The pressure is varied for CaAl2SnO6 (R32). The aim is a volume per atom of 9.388 Å³, with a tolerance of 0.040 Å³. VASP computes each run with r2SCAN. Only the following settings can be computed: 0, 5, 10 and 15 GPa.

First run: at 0 GPa, the value is 9.984 Å³. The value so far is too high. We know that pressure lowers the volume per atom. The next setting is therefore 10 GPa. It gives 9.510 Å³. This moved toward the target but did not reach it. The next setting is 15 GPa, beyond the last. It yields 9.314 Å³. The settings 10 GPa and 15 GPa are neighbours. The target 9.388 Å³ lies between their results. Neither result is within the tolerance. The closest is 15 GPa, with 9.314 Å³. A straight line between the two results reaches the target at about 13.1 GPa.